Among 13 crystals of space group P4/mmm that contain platinum, I looked for one with a volume per atom of 16.0 Å³ (within 0.4 Å³), calculating candidates one by one with PET-OMat-S in UPET 0.3.1.

The mean atomic mass of each candidate is already known and is listed below.

| candidate | mean atomic mass (u) |
|---|---|
| Ni3PtSi4 | 60.4 |
| ZnAlPt6 | 157.9 |
| CdPt5P | 159.8 |
| FeNi6Pt | 75.4 |
| ZnAlPd5Pt | 102.4 |
| Hg3PtTeSe3 | 145.2 |
| Cd3PtTeSe3 | 112.1 |
| InCuPt2 | 142.1 |
| Zn3PtTeSe3 | 94.5 |
| Al6Cu3PtRu2 | 62.5 |
| InPtSn | 142.9 |
| Fe13Pt3 | 82.0 |
| Co3Pt2W5 | 148.6 |

For crystals of space group P4/mmm that contain platinum, previous results indicate that the mean atomic mass and the volume per atom tend to rise together: where the mean atomic mass is higher, the volume per atom is mostly larger as well. This informs the order of candidates.

For the first candidate, ZnAlPt6, the volume per atom comes out as 15.1 Å³. Since the result is below the target, I chose a crystal with a higher mean atomic mass, namely CdPt5P (159.8 u), which gave 16.1 Å³. This crystal is therefore the one that was sought.